For TeO2 (P4_12_12), we want the biaxial strain in the (001) plane that gives a volume per atom of 15.10 Å³ within 0.04 Å³. Calculations with HSE06 in VASP 6.6.1 settle this. Only the settings 0, +1, +2 and +3 % are available for runs.

We start at +3 % and obtain 15.96 Å³. Because stretching a crystal usually gives it more volume, a value that is too high calls for +2 % next. This run gives 15.68 Å³. A straight line through the two latest results hits the target at about -0.1 %. The closest setting is 0 %, with a result of 15.12 Å³. This meets the target of 15.10 Å³ within the tolerance, so no further runs are needed. In total the search took three runs.